This search concerns ZrHfNb2O8 (P-4m2) and its volume per atom. The target is 10.7 Å³, with a tolerance of 0.1 Å³. The setting to vary is the biaxial strain in the (001) plane, and the runs use PBE in VASP. Calculations are available only at -2, -1, 0, +1 and +2 %.

The first run is at +2 %. It gives 11.4 Å³. The last value was too high. It is known that stretching a crystal usually gives it more volume. We therefore try +1 %. With this setting the result is 11.2 Å³. The last step helped but did not go far enough. The next run, at -1 %, goes further. It gives 10.9 Å³. The last two runs define a straight line. That line meets the target at about -2.3 %. The next run is at the nearest available setting, -2 %, and gives 10.7 Å³. That meets the target of 10.7 Å³. No further runs are needed.